### Dependence of the minimum direct gap of Si2As3PO14 (P1) on the biaxial strain in the (001) plane

The question here is which biaxial strain in the (001) plane gives Si2As3PO14 (P1) a minimum direct gap of 2.948 eV, within 0.020 eV. It is answered by a series of PBEsol calculations in GPAW 26.7.0. Calculations are available only at the settings -2, -1, 0, +1 and +2 %.

The initial run is made at +1 % and gives 2.630 eV.

The first result falls short of the target. To learn which way the value changes, a second run is made at +2 %, and it yields 2.496 eV.

The last two results, joined by a straight line, point to about -1.4 %. Since the nearest available setting is -1 %, the next run is made there. It gives 2.852 eV.

A straight line fitted to the previous two runs crosses the target at about -1.8 %. The next calculation uses the closest available setting, -2 %, and yields 2.938 eV.

This is close enough to the target of 2.948 eV, and the search stops.